Search over biaxial strain in the (100) plane for a set mean nearest-neighbour distance of Ga3AlAs4 (Pmm2)

The question is which biaxial strain in the (100) plane brings the mean nearest-neighbour distance of Ga3AlAs4 (Pmm2) to 2.4447 Å, within 0.0020 Å. Calculations with PBEsol in GPAW 26.7.0 answer it. The available settings are -2, -1, 0, +1 and +2 %. No others can be run.

First setting: +2 %. Result: 2.4754 Å. The value so far is too high. It is known that stretching a crystal usually moves its atoms apart. This points to 0 %. The run there gave 2.4611 Å. Fitting a straight line to the last two points puts the target at about -2.3 %. The run at -2 %, the nearest option, gives 2.4304 Å. A straight line through the last two runs reaches the target near -1.1 %. The nearest available setting is -1 %. It gives 2.4460 Å. This is within the tolerance. The search ends.

Below is the full list of runs, from first to last.

```
strain (%)  mean nearest-neighbour distance (Å)
2                                        2.4754
0                                        2.4611
-2                                       2.4304
-1                                       2.4460
```